The aim here is to find at which share of Sc replaced by Mg the lattice parameter a of Sc (hcp) comes to 3.23 Å, within 0.01 Å. I answer this with MACE-MPA-0 calculations in MACE 0.3.16. Calculations can be carried out only at the following settings: 0, 25, 50, 75 and 100 %.

My first run used 25 % and gave a value of 3.26 Å. With the result above the target and no direction yet known, I tried 75 % next, which gave 3.20 Å. The last two runs, joined by a straight line, point to about 50 %. At 50 %, the closest available setting, I obtained 3.23 Å. This is close enough to 3.23 Å to fall within the tolerance, so no further runs were needed.